For TiTa2NbN4 (P3m1), the biaxial strain in the (0001) plane is sought at which the volume per atom equals 10.175 Å³ to within 0.010 Å³. The runs were made in the unnamed code with PBEsol. For this question, results can be obtained at -0.5, 0, +0.5 and +1 % only.

A first run was made at -0.5 %, giving 10.093 Å³.

It is known that stretching a crystal usually gives it more volume. As the current value is too low, 0 % is chosen for the next run, and a value of 10.168 Å³ is obtained.

The value is accepted, since it falls within the tolerance of the target. The search ends after two runs.